Finding the share of O replaced by Cl that gives CaMo2PbO8 (I-4) the wanted lattice parameter c

I searched for the share of O replaced by Cl that gave CaMo2PbO8 (I-4) a lattice parameter c of 11.77 Å within 0.04 Å, calculating each setting with r2SCAN in the unnamed code. Runs were possible at 0, 3.12, 6.25 and 12.5 % and at no other settings.

The first run, at 3.12 %, gave 11.86 Å. This was too high. With only one result I could not tell which way to move, so the second run was at 0 %, giving 11.74 Å. Since that was close enough to 11.77 Å, no further runs were needed. An interpolation between the calculated points gave about 0.78 % for exactly 11.77 Å.